For Al2AsP (R3m), the question was which share of P replaced by Sb would bring the density to 3.52 g/cm³, within 0.06 g/cm³. Runs with PBE in VASP were made to settle it. Only 0, 33.3, 66.7 and 100 % were open to calculation, so the answer had to be chosen from among these values.

The first run, at 66.7 %, gave 3.64 g/cm³. The value was too high. Since one run could not tell us the direction, we tried 33.3 % next and obtained 3.35 g/cm³. The search stopped at the neighbouring settings 33.3 % and 66.7 %. Their results enclosed the target of 3.52 g/cm³, yet neither came within the tolerance. Of the two, 66.7 % came closer, giving 3.64 g/cm³. Interpolating in a straight line gave an estimate of about 53 %.